# Tuning the band gap of AlGa2InSb4 (Pmm2) through the pressure

Using the unnamed code at the PBEsol level, I search for the pressure that brings the band gap of AlGa2InSb4 (Pmm2) to 0.535 eV, with a tolerance of 0.020 eV. The settings available to me were 0, 2, 4 and 6 GPa, and I have no results in between.

A first calculation at 0 GPa results in 0.147 eV. My first result, obtained at one limit of the settings, was below the target. With only one direction left to explore, I ran 2 GPa next and obtained 0.369 eV. A linear estimate from the last two points gives about 3.5 GPa. I therefore run at 4 GPa, the nearest available setting, and get 0.547 eV. This matches the target of 0.535 eV within the tolerance, so I stopped the search after three runs.